We search 10 crystals of four elements for a crystal with a transverse speed of sound of 1.5 km/s, accepting deviations up to 0.1 km/s. Each candidate is calculated separately with PET-MAD-S 1.6 in UPET 0.3.1. The following table lists the mean atomic mass of each candidate, which is already known.

| candidate | structure | mean atomic mass (u) |
|---|---|---|
| Zr2HfCN2 | P3m1 | 66.8 |
| CdHgSeS | P3m1 | 106.0 |
| Al3GaSb3As | Cm | 73.9 |
| Ti4InGeC2 | P-6m2 | 50.4 |
| Na2TiCrO6 | P4/mmm | 24.2 |
| Pd4Bi4Te3Se | R3 | 143.6 |
| Ga2InBi2P | P3m1 | 117.2 |
| CdCu2SiSe4 | Aem2 | 72.9 |
| GaIn2B3Sb6 | P3m1 | 88.5 |
| Cd2HgSeS2 | Imm2 | 94.8 |

In earlier results for crystals of four elements, those with a higher mean atomic mass have mostly shown a lower transverse speed of sound, and the selection of candidates relies on this.

As the first candidate we take Al3GaSb3As. Its transverse speed of sound comes out at 2.6 km/s. The result is above the target, so we continue with CdHgSeS, a candidate with a higher mean atomic mass (106.0 u), and obtain 1.5 km/s. That agrees with the target of 1.5 km/s closely enough, so this is the crystal in question, and the search stops.